# Tuning the density of KCl (rock salt) by share of Cl replaced by F

At which share of Cl replaced by F does the density of KCl (rock salt) reach 2.09 g/cm³, within 0.02 g/cm³? We answer this with calculations using PBEsol in Quantum ESPRESSO 7.5. The available settings are 0, 25, 50, 75 and 100 %. Values between them cannot be run.

We start at 75 %. The result is 2.31 g/cm³. This is too high. One run does not show which direction to go, so a second run is made at 100 %. It gives 2.60 g/cm³. The linear estimate from the last two runs is about 56 %. At 50 %, the nearest available setting, the result is 2.17 g/cm³. The target is not yet reached, but the direction is correct. The next setting is 25 %, which gives 2.09 g/cm³. The value is close enough to the target of 2.09 g/cm³, so no further run is needed.